# Screening of crystals that contain phosphorus for a given minimum direct gap

We looked for a minimum direct gap of 0.86 eV, within 0.10 eV, among 10 crystals that contain phosphorus. One candidate at a time was calculated with PBE in CP2K.

The formation energy of each candidate is known from earlier calculations and is listed below.

\begin{tabular}{lrr}
\hline
candidate & structure & formation energy (eV/atom) \\
\hline
Sr3P4 & Fdd2 & -0.98 \\
Ga5As2P3 & R3m & -0.41 \\
CaLiP & P-62m & -1.06 \\
YPS4 & I-4 & -0.91 \\
Si3GeP4SeO & P1 & -0.43 \\
Al3GaSb2P2 & P-4m2 & -0.35 \\
KNaP2O6 & R3 & -1.84 \\
LiCdPO4 & I-4 & -2.06 \\
LuNiP & half-Heusler & -0.95 \\
Al2In5As3P4 & R3m & -0.30 \\
\hline
\end{tabular}

For crystals that contain phosphorus, earlier results indicate that the minimum direct gap is mostly smaller where the formation energy is higher. The choice of candidates follows this trend.

1. We started with Si3GeP4SeO, which gave 1.24 eV.
2. With the result above the target, we turned to Al2In5As3P4, whose formation energy of -0.30 eV/atom is higher. It yielded 0.18 eV.
3. A linear estimate from the last two results places the target near a formation energy of -0.38 eV/atom. The closest remaining candidate is Ga5As2P3 (-0.41 eV/atom), which gave 0.81 eV.

It is therefore the crystal that was looked for. The search required three runs.